# Lattice parameter c of W4Si3Ge5 (Imm2) versus pressure: search for a target value

For W4Si3Ge5 (Imm2), the pressure giving a lattice parameter c of 7.8759 Å (within 0.0070 Å) is determined by HSE06 calculations in the unnamed plane-wave code. The available settings are limited to 0, 5, 10 and 15 GPa.

At 0 GPa, the first run yields 8.0253 Å. As the value is too high and pressure usually shortens the lattice parameters, the next run uses 5 GPa. The result is 7.9710 Å. By linear estimate from the last two runs, the target lies at about 13.8 GPa. The run at 15 GPa, the nearest setting available, gives 7.8781 Å. The result meets the target of 7.8759 Å within tolerance, so the search stops here, after three runs.